# Mean nearest-neighbour distance of Fe5Pt2Ru (Cmmm) as a function of shear strain between [100] and [010]

At which shear strain between [100] and [010] does the mean nearest-neighbour distance of Fe5Pt2Ru (Cmmm) reach 2.6302 Å, within 0.0008 Å? Calculations with PBE in GPAW answer this. The available settings are limited to 0, +0.75, +1.5 and +2.25 %.

The run at +0.75 % comes first and gives 2.6283 Å. This is too low, and one run does not show which way to go. A second run at +1.5 % gives 2.6226 Å.

Because the last change moved away from the target, the next run goes to 0 % and yields 2.6304 Å. The target of 2.6302 Å is met within the tolerance, and the search is complete. The runs, interpolated, put exactly 2.6302 Å at about +0.071 %.

The runs described above are collected below in chronological order.

```
strain (%),mean nearest-neighbour distance (Å)
0.75,2.6283
1.5,2.6226
0,2.6304
```